This page records a search for the biaxial strain in the (100) plane at which the volume per atom of Sn4Se3S5 (Cm) comes to 23.93 Å³, with a tolerance of 0.07 Å³. All runs use PBEsol in VASP. The runs are restricted to -4.5, -3, -1.5 and 0 %. No other settings can be used.

At 0 %, the first value obtained is 24.37 Å³.

As stretching a crystal usually gives it more volume, and the result so far is too high, -1.5 % is tried next. It yields 23.95 Å³.

That is within the tolerance, and the search is complete.